Finding the strain along [0001] under uniaxial stress that gives Li2TiWO6 (R3) a chosen uniaxial stress

The aim is to find the strain along [0001] under uniaxial stress at which the uniaxial stress of Li2TiWO6 (R3) reaches -4.07 GPa, within 0.40 GPa. Calculations with MACE-MPA-0 in MACE answer this. Runs could be carried out at -2.4, -1.2, +1.2 and +2.4 % and at no other setting.

The initial setting is +1.2 %. It gives 2.04 GPa. The last result was too high. The correction follows from the fact that more stretching needs more tensile stress. The next run was made at -1.2 %. This gave -2.06 GPa. A linear estimate puts the target at roughly -2.4 %. The nearest setting, -2.4 %, gives -4.12 GPa. The target was -4.07 GPa, and this result lies within the tolerance. The search therefore ends.